# Fe (I4/mmm): setting the maximum atomic spin moment through the choice of pressure

To find the pressure at which Fe (I4/mmm) has a maximum atomic spin moment of 1.375 μB (within 0.006 μB), I ran a series of PBEsol calculations in ABINIT 10.8.3. The crystal structures had been relaxed with PBE before these calculations. Please keep in mind that only 0, 1.5, 3 and 6 GPa can be computed. Intermediate settings are not accessible.

At 1.5 GPa, the calculation gives 1.473 μB.

The value is above the target. Since one point does not indicate the direction, I tried 3 GPa next, which gave 1.441 μB.

Linearly, the target would be reached at about 6.1 GPa. The nearest setting available is 6 GPa, and it yields 1.379 μB.

The result is within the tolerance, which ends the search after three runs.